Using PBE in VASP, we calculate the ionisation energy of 14 films with (010) faces that contain nitrogen one at a time until we find one at 3.401 eV, within 0.100 eV. For each candidate, the mean nearest-neighbour distance is known from previous calculations, as listed below.

```
candidate          crystal structure                    film  mean nearest-neighbour distance (Å)
AlGaIn2N4(010)                    Cm                   5.0 Å                                 1.94
Sc3Al2N5(010)                   Immm                   4.4 Å                                 2.09
GaAl3N4(010)                      Cm                   6.3 Å                                 1.84
Lu2YSc3In3N9(010)                  –  7 Å, Lu at the surface                                 2.28
AlB2N3(010)                       Cm                   7.9 Å                                 1.53
ZrWN2O2(010)                      Pc                  10.2 Å                                 1.94
AlGa2SbPN(010)                     –  7 Å, Sb at the surface                                 2.08
Sc2GaN3(010)                    Immm                   4.5 Å                                 2.14
Y3Sc2InN6(010)                     –   7 Å, Y at the surface                                 2.31
ScAlGaN3(010)                   Imm2                   4.4 Å                                 2.08
ScGaN2(010)                     Pmmn                   9.0 Å                                 2.15
Sc2AlIn2N5(010)                 Imm2                   9.2 Å                                 2.18
AlBN2(010)                        Cm                   4.1 Å                                 1.57
Ge2N2O(010)                   Cmc2_1                   8.8 Å                                 1.78
```

We let earlier results guide the search. For films with (010) faces that contain nitrogen, those with a larger mean nearest-neighbour distance have mostly shown a lower ionisation energy.

The first candidate is ScGaN2(010), and its ionisation energy comes out as 4.175 eV. Since the value is too high, we picked Y3Sc2InN6(010), which has a larger mean nearest-neighbour distance of 2.31 Å. The result is 3.292 eV. The last two results define a straight line that reaches the target at a mean nearest-neighbour distance of about 2.29 Å. Among those left, Lu2YSc3In3N9(010) is closest (2.28 Å), and its result is 4.042 eV. The search has ended without a match. Taken together, the results so far and the rule that guided the search place the wanted crystal at mean nearest-neighbour distance between 2.28 Å and 2.31 Å, but none of the untried candidates falls in that range. The nearest result came from Y3Sc2InN6(010), at 3.292 eV.